A search over share of S replaced by Se for a target formation energy in Cd4TeS3 (Amm2)

The question is at which share of S replaced by Se the formation energy of Cd4TeS3 (Amm2) reaches -0.5687 eV/atom, within 0.0008 eV/atom. We answer it with PBE calculations in VASP 6.6.1. No settings other than 0, 33.3, 66.7 and 100 % can be used for a run.

We begin with 33.3 %, which yields -0.5543 eV/atom. This is too high, and one point alone does not tell us which way to move. The second run, at 0 %, gives -0.5538 eV/atom. Since the result moved away from the target, we switch sides and run at 66.7 %, which yields -0.5591 eV/atom.

Right direction, not far enough. A run at 100 % gives -0.5691 eV/atom. The target is reached within the tolerance after four runs, and the search is complete. By interpolation between the runs, the setting for exactly -0.5687 eV/atom is about 98.7 %.

The table that follows records each run in turn, in the order of execution.

```
share replaced (%)  formation energy (eV/atom)
33.3                                   -0.5543
0                                      -0.5538
66.7                                   -0.5591
100                                    -0.5691
```